Among 10 tin-doped crystals that contain selenium, we look for a maximum gap near the Fermi level of 0.249 eV, within 0.030 eV. Calculations with PBEsol in VASP test the candidates one after another.

The distance to the site's neighbours of every candidate is known from earlier calculations. Here they are.

| candidate | crystal structure | defect | mean distance to neighbours (Å) |
|---|---|---|---|
| Bi2Sb2Te5Se | – | Sn-doped, sheet, cell of 20 atoms | 3.04 |
| Ga2HgSe4 | I-4 | Sn-doped, cell of 35 atoms | 2.71 |
| Na3AsSe3 | R3c | Sn-doped, cell of 28 atoms | 2.62 |
| CdPbSe2 | P6_3mc | Sn-doped, cell of 32 atoms | 2.77 |
| Sb4Te4SeS | – | Sn-doped, sheet, cell of 20 atoms | 3.04 |
| Sc2Sb2Te5Se | Cm | Sn-doped, cell of 30 atoms | 3.29 |
| GeSb2Te3Se | – | Sn-doped, sheet, cell of 28 atoms | 3.06 |
| TaCu3Se3S | R3m | Sn-doped, cell of 32 atoms | 2.54 |
| AlCdAsSe | R3m | Sn-doped, cell of 28 atoms | 2.71 |
| TaCu2AgSe4 | P-42m | Sn-doped, cell of 32 atoms | 2.58 |

We can use a trend here. Earlier results for tin-doped crystals that contain selenium show that the maximum gap near the Fermi level is mostly smaller where the distance to the site's neighbours is larger. This points to the next candidate.

1. The search begins with Sn-doped Sb4Te4SeS. It gives 0.564 eV.
2. Above target, so the search turns to a larger distance to the site's neighbours. Sn-doped Sc2Sb2Te5Se has 3.29 Å and gives 0.255 eV.

It meets the tolerance. This crystal is the answer, found after two runs.